Which strain along [110] under uniaxial stress gives YScN2 (P4/mmm) the wanted maximum zone-centre phonon frequency without LO shift

At which strain along [110] under uniaxial stress does the maximum zone-centre phonon frequency without LO shift of YScN2 (P4/mmm) reach 501 cm⁻¹, within 1 cm⁻¹? We answer this with SevenNet-0 calculations in SevenNet 0.13.0. Only the settings -1, 0, +1 and +2 % are available for runs.

Starting at 0 % gives 498 cm⁻¹. The result falls short of the target. A second run at -1 % is needed to see the trend, and it yields 495 cm⁻¹. A straight line through the last two points hits the target at about +1.0 %. At +1 %, the closest available, we obtain 501 cm⁻¹. The deviation from the target of 501 cm⁻¹ is within the tolerance, so no further runs are needed.